Our task is to find, among 14 selenium vacancies in crystals that contain sulfur, a crystal with a defect formation energy of 2.613 eV, within 0.040 eV. Each candidate gets its own MACE-MPA-0+D3(BJ) calculation in MACE 0.3.16.

Here is the maximum shift of a host atom for each candidate, taken from earlier calculations.

```
candidate,crystal structure,defect,max. shift of a host atom (Å)
W4Se3S5,Cm,"Se vacancy (site 2 of 3), cell of 23 atoms",0.10
WMo3Te2Se3S3,Pm,"Se vacancy (site 3 of 3), cell of 23 atoms",0.13
Hf3SeS5,P3m1,"Se vacancy, cell of 35 atoms",0.10
Cd4Hg2Se3S3,Cm,"Se vacancy (next to 3 Cd and 1 Hg), cell of 23 atoms",1.76
Mo4Te2Se3S3,Pm,"Se vacancy (site 2 of 3), cell of 23 atoms",0.03
In4Se3S,P3m1,"Se vacancy (site 1 of 3), cell of 31 atoms",0.34
HfSeS,P3m1,"Se vacancy (site 2 of 3), cell of 35 atoms",0.14
Cd3SeS2,P3m1,"Se vacancy, cell of 23 atoms",0.61
In6Se5S,Cm,"Se vacancy (site 1 of 5), cell of 35 atoms",0.42
ZrSeS,Imma,"Se vacancy, cell of 23 atoms",0.33
In4TeSeS2,P3m1,"Se vacancy, cell of 31 atoms",0.35
Ga3InSeS3,P3m1,"Se vacancy, cell of 31 atoms",0.41
WSeS,P-6m2,"Se vacancy, cell of 23 atoms",0.15
Sn4Se3S5,Cm,"Se vacancy (site 2 of 2), cell of 23 atoms",0.46
```

Among selenium vacancies in crystals that contain sulfur, a larger maximum shift of a host atom mostly goes with a lower defect formation energy, judging by earlier results. That guides our choice here.

The first candidate is the Se vacancy in In4TeSeS2, which gives 2.361 eV. That lands too low. We choose the Se vacancy in W4Se3S5, which has a smaller maximum shift of a host atom of 0.10 Å, and get 2.891 eV. A straight line through the last two results puts the target at a maximum shift of a host atom of about 0.23 Å. Of the crystals left, the Se vacancy in WSeS comes nearest, at 0.15 Å, and gives 2.634 eV. That is the one we want, so we stop the search after three runs.